I want to find the biaxial strain in the (0001) plane at which BaCu4As2 (R-3m) has a volume per atom of 18.013 Å³, within 0.040 Å³. For this I use r2SCAN in VASP. The runs I have available cover -1.6, -0.8, 0, +0.8 and +1.6 % and nothing in between.

At 0 % I obtain 17.905 Å³. The current result is too low. I use the fact that stretching a crystal usually gives it more volume, so +1.6 % is the natural next step. It gives 18.309 Å³. Drawing a straight line through the last two results, I expect the target near +0.43 %. I take the closest available setting, +0.8 %, and get 18.105 Å³. I end the search without a match. Settings 0 % and +0.8 % bracket 18.013 Å³, yet both miss it by more than the tolerance. I report +0.8 %, the closer one, with 18.105 Å³, and note that linear interpolation puts the target near +0.43 %.